The target is a density of 3.67 g/cm³, within 0.30 g/cm³. There are 11 crystals that contain carbon to choose from. Candidates are calculated one by one, using PBE in GPAW. For each candidate, the mean atomic mass is known in advance. It is shown below.

```
candidate   structure  mean atomic mass (u)
Si3C5           P-43m                    18
Mg3B5C           Amm2                    15
TaWC             P3m1                   126
NbSi3Ge2C2       P3m1                    43
GeC         rock salt                    42
Ti2Ta2CN3        Pmm2                    64
Fe3C             Pnma                    45
Nb4AlGaC2       P-3m1                    62
Si4SnC5          P3m1                    29
Si5CN8           R-3m                    19
Li2Be2TeC        P4mm                    29
```

The choice is guided by earlier results. In crystals that contain carbon, the mean atomic mass and the density mostly rise together. A higher mean atomic mass points to a higher density. The search begins with NbSi3Ge2C2. The density is 4.95 g/cm³. The result is above the target. A crystal with a lower mean atomic mass is needed. Si4SnC5 has a mean atomic mass of 29 u, and it gives 4.15 g/cm³. Use a straight line through the two latest results. It suggests a mean atomic mass of about 21 u. The nearest candidate left is Si5CN8, at 19 u. It gives 3.83 g/cm³. That is close enough to 3.67 g/cm³. So this crystal is the answer. It took three runs.